Among 14 crystals that contain phosphorus, one with an elastic constant C11 of 88 GPa, within 3 GPa, is sought. Candidates are calculated one at a time with PBE+D3 in SIESTA 5.4.2.

For each candidate the volume per atom is known from earlier calculations and appears in the following table.

```
candidate    structure  volume per atom (Å³)
Ga3SbP2          I-4m2                23.549
InP        zinc blende                26.216
AlGaSbP           P3m1                25.035
Al2AsP             R3m                22.107
In4As3P          P-43m                28.426
Mg2PCl             R3m                25.304
Al5As3P2           R3m                22.293
Li4PH           I4_1/a                13.619
Mg2PI              R3m                30.127
MgZnPF           P-6m2                17.547
GaP        zinc blende                20.805
Al2PN              R3m                15.206
Mg2PBr             R3m                27.402
In5AsP4            I-4                26.820
```

Since earlier results for crystals that contain phosphorus mostly pair a larger volume per atom with a lower elastic constant C11, the search is steered accordingly. First, Al2PN is calculated, giving 181 GPa. Since the result is too high, Mg2PBr is taken next, with its larger volume per atom of 27.402 Å³. It gives 63 GPa. A linear estimate from the last two results places the target near a volume per atom of 24.818 Å³. The closest remaining candidate is AlGaSbP (25.035 Å³), which gives 117 GPa. A straight line through the last two results puts the target at a volume per atom of about 26.306 Å³. Of the crystals left, InP comes nearest, at 26.216 Å³, and gives 86 GPa. With this value inside the tolerance, the search is complete after four runs.